The target is a volume per atom of 12.13 Å³ for MgGeN2 (P3m1), within 0.02 Å³. The setting to vary is the strain along [0001] under uniaxial stress. Each run uses PBEsol in GPAW. Only the following settings can be computed: -1.5, 0, +1.5 and +3 %.

First run: at 0 %, the value is 12.03 Å³.

The value so far is too low. We know that stretching a crystal usually gives it more volume. The next setting is therefore +3 %. It gives 12.27 Å³.

A straight line through the last two runs reaches the target at about +1.3 %. The nearest available setting is +1.5 %. It gives 12.14 Å³.

This is close enough. The search is complete after three runs.